This section searches for the biaxial strain in the (001) plane that brings the volume per atom of LaAu2Si2 (I4/mmm) to 19.265 Å³, to within 0.020 Å³, using PET-MAD-S 1.6 calculations in UPET. Only the settings -1.5, -1, -0.5 and 0 % are available for runs.

At 0 %, the first run yields 19.484 Å³. Here the value is too high, and stretching a crystal usually gives it more volume. This points to −1 % as the next setting, which yields 19.268 Å³. Since this falls within the tolerance, the search is complete after two runs.